The question addressed here is what pressure gives BeSe (zinc blende) a Grüneisen parameter of 0.702, to within 0.010. Each step is a calculation with PBEsol, carried out in VASP. The available settings are limited to 0, 4, 8 and 12 GPa.

The first run, at 0 GPa, gives 0.835.

The first run used a setting at one end of the available range, and its value was too high. Only settings on one side therefore remain, and the next is 8 GPa, which gives 0.700. That lies close enough to 0.702, and the search stops after two runs.